**Finding a target Debye temperature among crystals of space group P-6m2**

This search looks for a crystal with a Debye temperature of 559.1 K, within 20.0 K, among 11 crystals of space group P-6m2. Each candidate in turn gets a PBE calculation in the unnamed plane-wave code.

The table below collects the volume per atom of the candidates from earlier calculations.

| candidate | volume per atom (Å³) |
|---|---|
| RhRu3 | 13.85 |
| Mg7Zn | 21.67 |
| Nb3CN2 | 11.14 |
| AlGaIn2O6 | 11.61 |
| Ga2InCuO4 | 12.29 |
| HfNbN2 | 11.23 |
| InCu2Sb | 19.36 |
| HfWSi2 | 16.45 |
| Y2ScAlO6 | 12.89 |
| Pd2BiAs | 20.63 |
| Ta2Nb3N5 | 10.94 |

The choice follows a trend in earlier results for crystals of space group P-6m2: where the volume per atom is larger, the Debye temperature is mostly lower.

We start with Pd2BiAs, which gives 143.8 K. This is too low, so the next candidate has a smaller volume per atom: Nb3CN2, at 11.14 Å³. It gives 709.3 K. The last two results suggest, by a linear estimate, a volume per atom of about 13.66 Å³, so the next candidate is RhRu3 (13.85 Å³). Its result is 510.1 K. We next calculate Y2ScAlO6, whose volume per atom of 12.89 Å³ lies nearest to the estimate of about 13.18 Å³ from a straight line through the last two results. It gives 576.4 K. That identifies the crystal in question, which ends the search after four runs.